### Setting the mean nearest-neighbour distance of HgCdTe2 (P3m1) by adjustment of pressure

At which pressure does the mean nearest-neighbour distance of HgCdTe2 (P3m1) come to 2.76 Å, within 0.01 Å? Calculations with Stillinger-Weber, performed in LAMMPS, are used to answer this. Only the following settings can be evaluated: 0, 1, 2 and 4 GPa.

An initial run is made at 0 GPa and gives 2.80 Å. The value so far is too high. Since pressure usually brings the atoms closer together, the next run uses 2 GPa, which gives 2.76 Å. This is within the tolerance of the target, and the search ends.